Which of the 11 elemental crystals reaches a maximum zone-centre phonon frequency without LO shift of 688 cm⁻¹, within 50 cm⁻¹? To answer this, PBEsol calculations in VASP 6.6.1 are run for one candidate at a time.

Earlier calculations give the volume per atom of each candidate, as listed below.

| candidate | structure | volume per atom (Å³) |
|---|---|---|
| Be | hcp | 7.9 |
| In | P6/mmm | 26.5 |
| Co | Fd-3m | 10.9 |
| C | Ia-3 | 5.5 |
| Sb | R-3m | 29.9 |
| Pd | hcp | 14.6 |
| Hf | P6/mmm | 21.3 |
| Se | P3_221 | 24.0 |
| C | I4/mmm | 5.9 |
| Ir | R-3m | 14.1 |
| Ta | P6/mmm | 18.0 |

Guiding the choice is a trend seen in earlier results for elemental crystals, where a larger volume per atom mostly goes with a lower maximum zone-centre phonon frequency without LO shift.

The first candidate is Se, with a maximum zone-centre phonon frequency without LO shift of 201 cm⁻¹. Since the result is below the target, the next candidate has a smaller volume per atom. The choice is Pd (14.6 Å³), which gives 224 cm⁻¹. The value lies below the target, so the search turns to a smaller volume per atom and takes C (Ia-3), at 5.5 Å³. This gives 1329 cm⁻¹. According to a straight line through the last two points, a volume per atom of about 10.8 Å³ should meet the target. The closest remaining choice, Co at 10.9 Å³, gives 469 cm⁻¹. A straight line through the last two results puts the target at a volume per atom of about 9.5 Å³. Of those left, Be comes nearest (7.9 Å³), and it gives 699 cm⁻¹. Here the search stops, since this crystal meets the target within the tolerance.